**Finding the pressure that gives KAlTeS (Pmm2) a wanted mean nearest-neighbour distance**

We determine the pressure for which the mean nearest-neighbour distance of KAlTeS (Pmm2) equals 2.58 Å within 0.01 Å, and we do so by running PBE+D4 calculations in CP2K. The calculations are possible at 0, 1.5, 3 and 4.5 GPa and at no other setting.

The first run, at 4.5 GPa, gives 2.50 Å.

The current value is too low, and pressure usually brings the atoms closer together. The next setting is therefore 3 GPa. It returns 2.52 Å.

The last change helps but falls short, so the next run goes further, to 0 GPa. It yields 2.58 Å.

The search stops here, with three runs in total, because this value matches 2.58 Å closely enough.